Which of 11 crystals that contain gallium has a shear modulus of 43.6 GPa, within 3.0 GPa? Runs with MACE-MPA-0 in MACE 0.3.16 test one candidate at a time. The volume per atom of every candidate is known from earlier calculations:

```
candidate     structure  volume per atom (Å³)
ScAlGa2N4          P2/m                   9.9
Ta12GaGe3          Fm-3                  16.6
MgGa2Sb2           R-3m                  27.1
AlGa2InBi3As         Cm                  31.9
Ga3In3As4P2          Pm                  25.6
GaCo3Ge2         P6/mmm                  13.9
Ga3In2Sb2As3         Cm                  28.5
AlGaBP3          C222_1                  17.4
Sc3Al2GaN6         C2/m                  10.4
GaInSbAs            R3m                  30.2
AlGaCO             P3m1                  12.4
```

Guide for the search: in earlier results for crystals that contain gallium, the shear modulus is mostly lower where the volume per atom is larger. Run 1 is for Sc3Al2GaN6. It gives 127.9 GPa. Too high. So the next candidate has a larger volume per atom. This is Ga3In2Sb2As3, at 28.5 Å³. Result: 23.9 GPa. A linear estimate places the target near a volume per atom of 25.1 Å³. The next candidate is Ga3In3As4P2 (25.6 Å³), the closest of those remaining, with a result of 27.5 GPa. A straight line through the last two results puts the target at a volume per atom of about 12.6 Å³. Of the candidates left, AlGaCO comes nearest with 12.4 Å³, and it gives 59.4 GPa. A straight line through the last two results puts the target at a volume per atom of about 18.9 Å³. Closest among those left is AlGaBP3 (17.4 Å³), which gives 44.3 GPa. This crystal is the one sought. The search ends.